This report tracks a search for the pressure that brings the lattice parameter c of La3Mn3Al2C2 (P-4m2) to 9.0353 Å within 0.0400 Å, using PBEsol in VASP. The available settings are limited to 0, 4, 8 and 12 GPa.

At 0 GPa, the first run gives 9.4200 Å. The value so far is too high. Since pressure usually shortens the lattice parameters, the next run used 8 GPa, which gave 8.9719 Å. With the target between 0 GPa and 8 GPa, the next run is at 4 GPa, which gives 9.1489 Å. The target of 9.0353 Å lies between the results for 4 GPa and 8 GPa, which are neighbouring settings, but neither result is within tolerance. The closest is 8 GPa, with 8.9719 Å. A straight line between the two results reaches the target at about 6.6 GPa.

Each run from this report appears below in the sequence in which it was made.

| pressure (GPa) | c (Å) |
|---|---|
| 0 | 9.4200 |
| 8 | 8.9719 |
| 4 | 9.1489 |